Share of S replaced by Se as a means of setting the lattice parameter a of ZnS (zinc blende)

For ZnS (zinc blende), the question is which share of S replaced by Se brings the lattice parameter a to 5.48 Å, within 0.01 Å. This is answered by calculations with rSCAN in GPAW. Runs are limited to 0, 25, 50, 75 and 100 %, and no intermediate settings are available.

Starting at 25 %, we obtain 5.44 Å. Because this is below the target and one run cannot show the trend, a second run at 0 % is needed. It yields 5.37 Å. From the last two runs, a linear estimate puts the target at roughly 39 %. The run at 50 %, the nearest available setting, gives 5.51 Å. The settings 25 % and 50 % are neighbours, and their results bracket the target of 5.48 Å. Neither result is within the tolerance, so no setting satisfies the search. The best available is 50 %, which gives 5.51 Å, while a linear estimate places the target at about 39 %.